# The strain along [11-20] under uniaxial stress required for a target uniaxial stress in Sb2TeSe2 (R-3m)

We sought the strain along [11-20] under uniaxial stress at which the uniaxial stress of Sb2TeSe2 (R-3m) reaches 0.691 GPa within 0.100 GPa, using HSE06+D3 calculations in VASP 6.6.1. Calculations are available only at the following settings: -2, -1, +1 and +2 %.

The first run, at -2 %, gives -1.365 GPa. Because more stretching needs more tensile stress, a value that is too low indicates on which side the target lies. The next run was therefore made at -1 % and yielded -0.663 GPa. The straight line through the last two points meets the target at roughly +0.9 %. We therefore ran +1 %, the nearest available setting, and obtained 0.623 GPa. The tolerance is thus satisfied, and the search terminates after three runs.